**Adjusting biaxial strain in the (0001) plane to reach a target band gap in CaMgC2O6 (R-3)**

We want the biaxial strain in the (0001) plane at which CaMgC2O6 (R-3) has a band gap of 5.01 eV, to within 0.01 eV. The runs below use PBEsol in VASP. For this question, the choice is limited to -3.6, -2.4, -1.2 and 0 %, since those are the only settings at which runs are possible.

A first calculation at −2.4 % returns 4.98 eV. The value is below the target. With only one point we cannot tell the direction, so we try −3.6 %, which gives 4.94 eV. Fitting a straight line to the last two runs gives about −1.5 %. The nearest available setting, −1.2 %, yields 5.01 eV. This is acceptably close to the target of 5.01 eV, so the search is complete.